Setting the transverse strain of SiBr4 (P2_1/c) by varying the strain along [001] under uniaxial stress

For SiBr4 (P2_1/c), the transverse strain depends on the strain along [001] under uniaxial stress. The aim is a transverse strain of -0.152 %, within 0.030 %. We calculate it with rev-vdW-DF2 in VASP 6.6.1. Runs are possible at -1.5, -0.75, +0.75 and +1.5 %, and at no other setting.

The first run, at -1.5 %, gives 0.356 %. The current value is too high. We recall that a crystal that is stretched in one direction usually shrinks across it. This points to -0.75 % as the next setting, and the calculation gives 0.161 %. The last two runs define a straight line. It meets the target at roughly +0.45 %. The closest setting available is +0.75 %, with a result of -0.170 %. The result is close enough to -0.152 %. The search is complete after three runs.

The runs described so far are gathered in the table below, in their original order.

```
strain (%)  transverse strain (%)
-1.5                        0.356
-0.75                       0.161
0.75                       -0.170
```